Calculations with MACE-MPA-0 in MACE 0.3.16 are used to find the strain along [001] under uniaxial stress at which the mean nearest-neighbour distance of Al8CuPtIr2 (C222) comes to 2.584 Å, allowing a deviation of 0.001 Å. It should be understood that results can be obtained solely at -1.2, 0, +1.2 and +2.4 %.

Starting at 0 %, one obtains 2.579 Å. The value obtained so far is too low. Since stretching a crystal usually moves its atoms apart, the next run is made at +2.4 %, which gives 2.588 Å. A straight line through the last two runs reaches the target at about +1.3 %. The nearest available setting is +1.2 %, which gives 2.584 Å. This value lies within the tolerance, so no further runs are needed.